For WMoSe4 (single layer), which biaxial strain in its plane brings the minimum direct gap to 1.958 eV, within 0.020 eV? We calculate it with HSE06, using VASP 6.6.1. Structure relaxation was done first, with PBE, and the values here build on those structures. The available runs are at -2, -1, 0, +1 and +2 % only.

Run one, at +1 %: 1.850 eV.

This is below the target, and one run is not enough to know which way to move. At 0 % the result is 1.962 eV. That is within the tolerance, so the search stops here.